Which of 11 crystals of space group Fm-3m that contain chlorine has a volume per atom of 28.97 Å³, within 0.20 Å³? To find out, the volume per atom was calculated for one candidate after another with PBEsol in VASP. The following table lists the known mean atomic mass of each candidate.

| candidate | mean atomic mass (u) |
|---|---|
| Cs2CuBiCl6 | 75.10 |
| Cs2MnCl6 | 59.27 |
| Cs2VPbCl6 | 73.67 |
| K2AuPCl6 | 51.88 |
| Cs2NaLuCl6 | 67.65 |
| Na6Te2ClO8F | 31.98 |
| Rb2PtCl6 | 64.30 |
| Na2PtCl6 | 50.42 |
| K2GaInCl6 | 47.54 |
| Rb2MoCl6 | 53.29 |
| Cs2LiGaCl6 | 55.52 |

The choice of candidates was guided by earlier results for crystals of space group Fm-3m that contain chlorine, in which a higher mean atomic mass is mostly accompanied by a larger volume per atom. I began with Rb2MoCl6, which gives 26.87 Å³. The result falls short of the target, so Cs2MnCl6 was chosen for its higher mean atomic mass (59.27 u). It gives 28.72 Å³. A linear estimate based on the last two results suggests a mean atomic mass of about 60.08 u. Of the remaining crystals, Rb2PtCl6 (64.30 u) lies nearest to this, and its result is 26.82 Å³. This is further from the target than before, despite the mean atomic mass of Rb2PtCl6, so the mean atomic mass alone cannot guide the search. I carried on nonetheless. Since the result is too low, I moved to Cs2VPbCl6, whose mean atomic mass is higher at 73.67 u, and this gives 29.06 Å³. This is within the tolerance, so this crystal is the one that was being looked for.